Searching crystals of four elements for a target effective hole mass

The search covers 14 crystals of four elements and looks for an effective hole mass of 1.70 mₑ ± 0.20 mₑ. Each candidate gets its own PBEsol calculation in GPAW 26.7.0.

Earlier calculations give the band gap of each candidate:

\begin{tabular}{lrr}
\hline
candidate & structure & band gap (eV) \\
\hline
TaAg3Te2Se2 & Cmm2 & 1.27 \\
Mg3Zn5SeS7 & P3m1 & 1.68 \\
Cs2Pb2Br3Cl3 & P4mm & 1.84 \\
Ba2MgGe2O7 & P-42\_1m & 3.61 \\
MgZnAsI & P3m1 & 0.39 \\
CsPbBrCl2 & Pmn2\_1 & 2.96 \\
Sc2SnPbO6 & R-3 & 3.13 \\
Na2LiY3S6 & C2/m & 2.08 \\
Na2Zn2CS & P4mm & 0.88 \\
MgSc4ZnO8 & F-43m & 3.59 \\
MgZnCd2Te4 & P-42m & 1.15 \\
KNa4AuSb2 & R-3m & 0.39 \\
ZnAl2SnN4 & Pm & 0.80 \\
Y2ScAlN4 & I4/mmm & 0.32 \\
\hline
\end{tabular}

In crystals of four elements, a larger band gap usually comes with a larger effective hole mass, according to earlier results. The search relies on this. We start with TaAg3Te2Se2. Its effective hole mass comes out as 0.45 mₑ. The value is too low. Next comes Cs2Pb2Br3Cl3, with a larger band gap of 1.84 eV, and it gives 0.32 mₑ. The rule of thumb fails for Cs2Pb2Br3Cl3, whose result lies further from the target. Other factors than the band gap matter too. Since the value is too low, we choose CsPbBrCl2, whose band gap is larger at 2.96 eV. Its result is 1.64 mₑ. This is the crystal sought. The search takes three runs in all.